Which of 14 crystals that contain carbon has a volume per atom of 19.9 Å³, within 0.5 Å³? We calculate the volume per atom for one candidate at a time, using r2SCAN+D3(BJ) in VASP 6.6.1. The table below gives the mean atomic mass of each candidate, which is known in advance.

| candidate | structure | mean atomic mass (u) |
|---|---|---|
| H3C4S | P2_1/c | 10 |
| SiGe2C | P-6m2 | 46 |
| CS2 | Pbcn | 25 |
| Hf2CS2 | I4/mmm | 87 |
| Ge7C | Amm2 | 65 |
| GeSiC2 | P6_3mc | 31 |
| SiC | zinc blende | 20 |
| H4CSN2 | P2_12_12 | 10 |
| CdCN2 | R-3m | 38 |
| LiC | rock salt | 9 |
| GeSiC2 | P3m1 | 31 |
| SiC | Cmmm | 20 |
| SiC | wurtzite | 20 |
| Au2C2SN2O | Pm | 62 |

Earlier results for crystals that contain carbon show that those with a higher mean atomic mass mostly have a larger volume per atom. We use this to guide the choice.

The search opens with SiC (zinc blende), whose volume per atom turns out to be 10.2 Å³. The value is below the target. We therefore choose Au2C2SN2O, which has a higher mean atomic mass of 62 u, and obtain 17.4 Å³. That is too low, so next we pick a crystal with a higher mean atomic mass: Ge7C, at 65 u. It gives 19.8 Å³. This crystal meets the target of 19.9 Å³. The search took three runs.